### Searching films with (100) faces for a wanted electron affinity

This entry records a search among 10 films with (100) faces for an electron affinity of 4.18 eV, within 0.10 eV. I run MS2 in VASP for one candidate at a time. The crystal structures were relaxed beforehand with PBE, not with the method used here.

The band gap of each candidate is known from earlier calculations:

| candidate | crystal structure | film | band gap (eV) |
|---|---|---|---|
| YTaO4(100) | I-4m2 | 8.0 Å | 3.716 |
| Al2O3(100) | C2/m | 17.4 Å | 4.628 |
| LiAg3Cl4(100) | C2/m | 12.8 Å | 2.018 |
| GeSnO4(100) | P-42_1m | 9.3 Å | 1.800 |
| SiO2(100) | rutile | 10.6 Å | 5.053 |
| NaTaO3(100) | Cmcm | 10.8 Å | 3.613 |
| SnO2(100) | rutile | 12.1 Å | 1.637 |
| Si4GeSn(100) | Imm2 | 6.0 Å, H-capped | 1.529 |
| ZrTiO4(100) | I-4m2 | 5.9 Å | 2.891 |
| ZnSnO3(100) | C2/m | 10.4 Å | 1.745 |

Among films with (100) faces, a larger band gap has mostly gone with a smaller electron affinity in earlier results, so I let that guide which candidate to try.

1. Starting with GeSnO4(100), I obtain an electron affinity of 6.45 eV.
2. To bring the value down I go to a larger band gap: YTaO4(100) at 3.716 eV gives 2.97 eV.
3. Drawing a straight line through the two most recent results, the target corresponds to a band gap of roughly 3.050 eV. Of the candidates left, ZrTiO4(100) (2.891 eV) is nearest, and its result is 3.88 eV.
4. To bring the value up I go to a smaller band gap: LiAg3Cl4(100) at 2.018 eV gives 4.17 eV.

This is the crystal I was looking for.